Selecting from crystals of space group Pm-3m by electronic permittivity

Which of 15 crystals of space group Pm-3m has an electronic permittivity of 3.78, within 0.10? The electronic permittivity is calculated with PBE in VASP 6.6.1, one candidate at a time.

For each candidate, the minimum direct gap is known from earlier calculations:

```
candidate,minimum direct gap (eV)
Ca3PbF8,5.67
K8SeS3,2.24
Li8SeS3,3.09
BaSr3F8,6.70
Ba3CdF8,4.70
Li8Se3O,2.45
MgZn3O4,2.21
ScAl3N4,2.09
Ba3CaCl8,4.75
Mg3CdF8,4.79
Na3IO,1.98
CsK3Cl4,4.60
Ca3PCl3,1.85
K8Te3Se,2.08
Mg3ZnO4,3.18
```

In earlier results for crystals of space group Pm-3m, minimum direct gap and electronic permittivity mostly move in opposite directions, a larger minimum direct gap coming with lower values of electronic permittivity. The next candidate is chosen accordingly.

For Ca3PCl3, the first candidate, the electronic permittivity is 4.39.

This is more than the target, which points toward a larger minimum direct gap. Li8Se3O, with 2.45 eV, gives 4.22.

This is above the target. A candidate with a larger minimum direct gap should help, and Li8SeS3 has one, at 3.09 eV. Its result is 4.01.

The value is too high, so CsK3Cl4 is tried next for its larger minimum direct gap of 4.60 eV. It gives 2.30.

The last two results, joined by a straight line, suggest a minimum direct gap of about 3.29 eV. Among the rest, Mg3ZnO4 (3.18 eV) is nearest. It gives 3.72.

That meets the target of 3.78, and the search stops after five runs.